Which of 14 bismuth-doped crystals has a substitution energy of 3.84 eV within 0.20 eV? Candidates calculated in turn with MACE-MPA-0+D3(BJ) using MACE 0.3.16.

Change in volume per atom for each candidate, from earlier calculations:

| candidate | crystal structure | defect | change in volume (%) |
|---|---|---|---|
| Cd2SeSO8 | Pm | Bi-doped, cell of 24 atoms | 1.72 |
| HfSeS | P-3m1 | Bi-doped, cell of 36 atoms | 2.50 |
| TiSnSeS3 | P3m1 | Bi-doped, cell of 24 atoms | 1.67 |
| Mg2GeO4 | spinel | Bi-doped, cell of 56 atoms | 3.00 |
| TiSnSe4 | P3m1 | Bi-doped, cell of 24 atoms | 3.47 |
| Si3N4 | P31c | Bi-doped, cell of 28 atoms | 5.36 |
| GaInTeSe | Cm | Bi-doped, cell of 32 atoms | −0.17 |
| ZrHfSnS6 | P3m1 | Bi-doped, cell of 36 atoms | 1.78 |
| Ga2Se3 | I4_1md | Bi-doped, cell of 40 atoms | 1.00 |
| BaSnF4 | P4/nmm | Bi-doped, cell of 24 atoms | 0.64 |
| WMoSeS3 | P3m1 | Bi-doped, cell of 24 atoms | 4.03 |
| ZrHf2Se6 | P-3m1 | Bi-doped, cell of 36 atoms | 2.30 |
| Ga4TeSe2S | P3m1 | Bi-doped, cell of 32 atoms | −0.60 |
| Mo4Se3S5 | P3m1 | Bi-doped, cell of 36 atoms | 2.04 |

For bismuth-doped crystals, earlier results give a trend: where the change in volume per atom is larger, the substitution energy is mostly higher. The choice of candidates follows this. The first candidate, Bi-doped Si3N4, gives 7.24 eV. Above target, so smaller change in volume per atom next: Bi-doped HfSeS, change in volume per atom 2.50 %, gives 4.20 eV. Estimate by straight line: change in volume per atom ≈ 2.16 %. Next Bi-doped Mo4Se3S5 (2.04 %): 2.36 eV. Linear estimate: change in volume per atom about 2.41 %. Closest remaining candidate Bi-doped ZrHf2Se6 (2.30 %): 3.95 eV. Result for Bi-doped ZrHf2Se6: 3.95 eV. Within tolerance. Search ends.